The aim is to find, among 12 crystals that contain zinc, one with a band gap of 2.3 eV, within 0.1 eV. Candidates are calculated one by one with LDA in SIESTA. Structure relaxation was done separately, with PBEsol, before these calculations. Each candidate's mean atomic mass is available in advance, as listed here.

```
candidate,structure,mean atomic mass (u)
ZnAu2SnSe4,I-42m,111.74
Mg3Zn2Se2S3,R3m,45.78
MgZn6CdO8,Cm,41.06
ZnHgS2,P3m1,82.52
Zn6TeSe4S,P3m1,72.32
Zn3Cd3SeS5,P3m1,64.39
MgZn2O3,P3m1,33.84
Zn2TeS,R3m,72.60
Zn3Hg2Te5,I-4m2,123.53
Zr3Zn2Ag3,Pmm2,91.01
Mg5ZnO6,Cmmm,23.57
ZnCuPt2,Heusler,129.77
```

Trend from earlier results, limited to crystals that contain zinc: higher mean atomic mass, mostly smaller band gap. Candidates are picked accordingly.

The search starts with ZnHgS2, which gives 0.4 eV. The result falls short of the target. Next is a crystal with a lower mean atomic mass, Mg5ZnO6 (23.57 u), which gives 2.9 eV. A straight line through the last two results puts the target at a mean atomic mass of about 37.72 u. Of the remaining candidates, MgZn6CdO8 comes nearest, with 41.06 u. It gives 0.9 eV. The straight line through the last two results reaches the target at a mean atomic mass of about 28.82 u, and MgZn2O3 (33.84 u) is closest among those left. It gives 1.4 eV. After four runs, no match was found. The results so far and the rule that guided the search place the wanted mean atomic mass between 23.57 u and 33.84 u, and no untried candidate falls in that range. The closest result was that of Mg5ZnO6, at 2.9 eV.